**Finding the biaxial strain in the (0001) plane at which CoNiO2 (R-3m) reaches a target volume per atom**

For CoNiO2 (R-3m), which biaxial strain in the (0001) plane brings the volume per atom to 8.884 Å³? We accept a result within 0.020 Å³. Calculations are done with rigid-ion Morse, using LAMMPS. The available settings are -3.6, -2.4, -1.2 and 0 %. No other values can be run.

The search begins at -1.2 %, where the value is 9.208 Å³. The value so far is too high. Since stretching a crystal usually gives it more volume, the next setting is -2.4 %. It gives 9.052 Å³. The last two runs define a straight line. It meets the target at roughly -3.7 %. At -3.6 %, the nearest setting, we get 8.896 Å³. That is close enough to 8.884 Å³. We stop here.